This workflow searches for the share of Te replaced by Se that brings the lattice parameter a of WTe2 (P6_3/mmc) to 3.418 Å (tolerance 0.010 Å). Each run is an optB86b-vdW calculation in VASP. Runs are possible at 0, 25, 50, 75 and 100 % and at no other setting.

The search begins with a run at 0 %. The result is 3.533 Å. The first run used a setting at the end of the available range, and its result was too high. Only settings on one side therefore remain, and the next to try is 50 %, which gives 3.416 Å.

That is within the tolerance of the target value, and no further runs are needed. For reference, interpolating between runs places exactly 3.418 Å at around 49.1 %.